I want to find which of 13 crystals that contain lithium has a band gap of 7.42 eV, within 0.20 eV. I calculate the band gap one candidate at a time with vdW-DF-cx in SIESTA.

For reference, here is the mean nearest-neighbour distance of every candidate from earlier calculations.

```
candidate              mean nearest-neighbour distance (Å)
Li4HI3 (Pm-3m)                                        2.91
K2Li2SeS (Imma)                                       2.80
LiNbO3 (R3c)                                          1.93
LiTaO3 (R-3)                                          1.96
Li2ZnSnS4 (I-4)                                       2.38
LiCdBi (half-Heusler)                                 2.95
LiZr4CuSb6 (I-42m)                                    2.88
CaLi4HgSn2 (R-3m)                                     2.82
NaLiH2 (P4/mmm)                                       2.26
Li2ZrO3 (C2/c)                                        2.11
LiF (wurtzite)                                        1.91
LiNbO3 (C2/m)                                         1.99
Li2O (Pn-3m)                                          1.83
```

I rely on a trend seen in earlier results for crystals that contain lithium: those with a larger mean nearest-neighbour distance mostly have a smaller band gap.

The first candidate is CaLi4HgSn2, and its band gap comes out as 0.00 eV. Too low, so I move to a smaller mean nearest-neighbour distance and pick LiF (1.91 Å). The result is 7.36 eV. This is the crystal I was looking for.